Calculations with PET-OMAD-S in UPET were used to find, among 10 crystals of space group Ia-3, one whose mean nearest-neighbour distance is 2.34 Å, within 0.02 Å. One candidate was calculated at a time.

The candidates are listed below together with their mean atomic mass, known from before.

<table>
<tr><th>candidate</th><th>mean atomic mass (u)</th></tr>
<tr><td>Al2O3</td><td>20.39</td></tr>
<tr><td>Ge</td><td>72.63</td></tr>
<tr><td>C</td><td>12.01</td></tr>
<tr><td>Si</td><td>28.09</td></tr>
<tr><td>Ga2O3</td><td>37.49</td></tr>
<tr><td>Sn</td><td>118.71</td></tr>
<tr><td>Sc2O3</td><td>27.58</td></tr>
<tr><td>Y2O3</td><td>45.16</td></tr>
<tr><td>In2O3</td><td>55.53</td></tr>
<tr><td>Zn3P2</td><td>51.62</td></tr>
</table>

In the search, use was made of earlier results for crystals of space group Ia-3, which show that a larger mean nearest-neighbour distance is mostly found together with a higher mean atomic mass.

A value of 2.45 Å was obtained for Ge, the first candidate. The result exceeded the target, and Zn3P2, whose mean atomic mass was 51.62 u, was chosen for its lower mean atomic mass. It gave 2.35 Å. This lies within the tolerance, and the search was stopped after two runs, with this crystal as the result.